## Which pressure gives GeSn4C3 (P3m1) the wanted mean nearest-neighbour distance

The task is to find the pressure at which GeSn4C3 (P3m1) has a mean nearest-neighbour distance of 2.216 Å, to within 0.002 Å. The calculations use LDA in VASP 6.6.1. Only the settings 0, 2, 4 and 8 GPa are available for runs.

We start at 0 GPa and obtain 2.237 Å.
The value so far is too high. Since pressure usually brings the atoms closer together, the next run uses 2 GPa. It gives 2.225 Å.
Fitting a straight line to the last two results puts the target near 3.5 GPa. The run at 4 GPa, the nearest setting, gives 2.215 Å.
This falls within the tolerance. The search is complete after three runs.